### Selection of a crystal with a given volume per atom from crystals that contain tin

Among 11 crystals that contain tin, a crystal with a volume per atom of 12.92 Å³ (tolerance 0.60 Å³) is sought. Candidates are calculated one after the other with PBEsol using GPAW.

The candidates are listed below together with their known mean atomic mass.

```
candidate            mean atomic mass (u)
GaSnCl5 (Immm)                      52.24
Si7Ge3SnC5 (Pm)                     37.08
InSn (C2/m)                        116.76
K2SnF6 (Fm-3m)                      34.54
Cu2PdSn (F-43m)                     88.06
Mg4ZrSnO8 (P2/m)                    31.08
SiGeSnC3 (Cm)                       42.58
KSnP (P6_3mc)                       62.93
Ni6Cu2PdSn3 (P-3m1)                 78.48
InCuAgSn (P3m1)                    101.24
AuSn3 (P4/mmm)                     138.28
```

Among crystals that contain tin, those with a higher mean atomic mass have mostly been found to have a larger volume per atom as well. The choice is guided accordingly.

For Mg4ZrSnO8, the first candidate, a volume per atom of 11.26 Å³ is calculated.

As the value lies below the target, SiGeSnC3 is selected, having a higher mean atomic mass of 42.58 u. It gives 12.70 Å³.

The search is ended here, since this crystal is the one sought. It was found after two runs.